## Minimum direct gap of AgCl (rock salt) as a function of pressure

Target for AgCl (rock salt): minimum direct gap of 3.09 eV, tolerance 0.02 eV. The setting varied is pressure. Calculations use PBE+D4 in CP2K. Runs are possible only at 0, 1.5, 3 and 6 GPa.

The first calculation, at 0 GPa, returns 3.01 eV. Too low on the first run, which already used an extreme setting. The search can only continue on the opposite side. 3 GPa gives 3.17 eV.

Straight-line estimate: 1.5 GPa. Next run at 1.5 GPa, the nearest available, returns 3.08 eV. This is within tolerance of the target, so the search ends.